The goal is the strain along [100] under uniaxial stress at which Ti3WSi4 (Pm) has a uniaxial stress of 1.91 GPa, to within 0.30 GPa. Each run uses PBEsol in VASP. Only -1, -0.5, +0.5 and +1 % are open to calculation.

The first setting tried is +1 %. It yields 2.80 GPa.

The value so far is too high. Since more stretching needs more tensile stress, the next setting is +0.5 %. It gives 1.42 GPa.

Result of the search: no setting fits. 1.91 GPa sits between the values for the neighbours +0.5 % and +1 %, and both are too far off. The nearer is +0.5 %, at 1.42 GPa. Joining the two results by a straight line gives about +0.68 %.